This section finds the strain along [0001] under uniaxial stress giving GaInN2 (R3m) a density of 6.32 g/cm³, within 0.01 g/cm³, using MACE-MPA-0 calculations in MACE 0.3.16. Runs exist for -1.5, 0, +1.5 and +3 % only. Other settings are not covered.

The first run, at 0 %, gives 6.37 g/cm³. The current value is too high. Since stretching a crystal usually lowers its density, the next setting is +3 %, which gives 6.27 g/cm³. Fitting a straight line to the last two results puts the target near +1.5 %. The run at +1.5 %, the closest available setting, gives 6.32 g/cm³. That lies within the tolerance, so no further runs are made.